**NdMn6Ge6 (P6/mmm): Debye temperature against share of Ge replaced by Si**

Runs with MACE-MPA-0 in MACE are used to find the share of Ge replaced by Si at which NdMn6Ge6 (P6/mmm) reaches a Debye temperature of 496.7 K. A deviation of up to 3.0 K is accepted. The runs are limited to 16.7, 50, 83.3 and 100 %.

First run: at 50 %, the value is 466.6 K. The value is too low. With one point the direction is unclear. At 16.7 %, the second run gives 435.2 K. The last two runs, joined by a straight line, hit the target near 82 %. The closest available setting is 83.3 %, which gives 471.3 K. The last change was in the right direction. It was too small, so 100 % comes next. It yields 495.0 K. The tolerance is met, so the search ends. It took four runs in total.